For AlB3N4 (P-6m2), the pressure is to be found at which the density equals 2.28 g/cm³ within 0.01 g/cm³. To this end, a series of calculations is performed in VASP with optB86b-vdW. Runs were possible at 0, 0.5, 1 and 1.5 GPa only, and the discussion below is confined to these settings.

At 0 GPa, the initial calculation yields a value of 2.24 g/cm³. At 0.5 GPa, the calculation gives 2.28 g/cm³. This setting was selected because the preceding value was too low and because pressure raises the density. The deviation from the target is within the tolerance. The search is accordingly complete after two runs.